Thickness of a film with (100) faces required for a target minimum direct gap in WO3 (P4/ncc)

The thickness of a film with (100) faces at which the minimum direct gap of WO3 (P4/ncc) reaches 2.9 eV, within 0.1 eV, is sought by calculations with r2SCAN in VASP. Before these calculations, the structures were relaxed with PBEsol. Only the settings 5.3, 7.9, 10.5 and 13.2 Å are available for runs.

The first run, at 10.5 Å, gives 1.8 eV.

A second run at 13.2 Å is needed, because the first value is too low and one run gives no direction. It yields 1.4 eV.

As the result moved away from the target, the next run is placed on the other side, at 5.3 Å, where 2.9 eV is obtained.

With this, 2.9 eV is reached within the tolerance, and no further setting is tried.